### Adjustment of biaxial strain in the (100) plane to reach the required density of MgZn4O5 (Cm)

At which biaxial strain in the (100) plane does the density of MgZn4O5 (Cm) come to 4.98 g/cm³, within 0.01 g/cm³? PBE calculations in VASP 6.6.1 were used to find out. Runs were possible only at -3.6, -2.4, -1.2 and 0 %.

At 0 %, the initial run yielded 4.92 g/cm³.

Because stretching a crystal usually lowers its density, and because the value so far was too low, the search continued with -1.2 %. This run gave 4.98 g/cm³.

The result met the target of 4.98 g/cm³ within the tolerance, so no further runs were made.